**Pressure required for a given mean nearest-neighbour distance of Sr2TiO4 (I4/mmm)**

The aim is to find the pressure at which Sr2TiO4 (I4/mmm) has a mean nearest-neighbour distance of 2.07 Å, within 0.01 Å. The mean nearest-neighbour distance is calculated with PET-OMAD-S in UPET. The settings at which a run can be performed are 0, 5, 10 and 15 GPa, and no intermediate values are available.

At 15 GPa, the first calculation yields 2.03 Å. The current value is too low. Since pressure usually brings the atoms closer together, the next run moves to 5 GPa, which gives 2.07 Å. This meets the target of 2.07 Å within the tolerance, and the search is complete after two runs.